**Screening crystals of space group C2/m for a target effective electron mass**

The task is to find, among 12 crystals of space group C2/m, one with an effective electron mass of 0.70 mₑ to within 0.02 mₑ. I run r2SCAN+rVV10 in the unnamed code for one candidate after another. For each candidate, the minimum direct gap from earlier calculations is:

```
candidate   minimum direct gap (eV)
Bi4Sb2Te8S                      0.4
PbSbS2Br                        1.6
Pt2Sn3S10                       1.8
InS                             1.9
ScIn2Cu3O6                      1.4
Sc4GaN5                         1.6
HfPtS4                          1.1
Ba2SiN2Cl2                      3.4
AlB3N4                          3.1
Sc6BN7                          1.1
Sc6GaN7                         1.2
SnBiSbTe4                       0.5
```

Among crystals of space group C2/m, a larger minimum direct gap has mostly gone with a larger effective electron mass in earlier results, and this guides my choice.

For Sc6BN7, the first candidate, the effective electron mass comes out as 0.29 mₑ.

The result is below the target. Next is AlB3N4, with a larger minimum direct gap of 3.1 eV, which gives 0.90 mₑ.

Too high, so I move to a smaller minimum direct gap and pick Pt2Sn3S10 (1.8 eV). The result is 0.71 mₑ.

This is the crystal I was looking for, so the search ends here.